At which biaxial strain in the (111) plane does the band gap of AlN (rock salt) come to 4.54 eV, to within 0.03 eV? Calculations with PBE in CP2K are used to find out. Only the settings -2, -1, 0, +1 and +2 % can be run.

Run 1 at 0 % gives 4.43 eV. The value is too low, and the direction of change is not yet known, so a second run is made at +1 %, giving 4.15 eV. Direction incorrect. The next run at −2 %, on the other side, gives 4.60 eV. The runs at −2 % and 0 % enclose the target. The intermediate setting −1 % gives 4.53 eV. Result: −1 %, with 4.53 eV. The target of 4.54 eV is met after four runs. By interpolation between the calculated points, exactly 4.54 eV corresponds to roughly −1.14 %.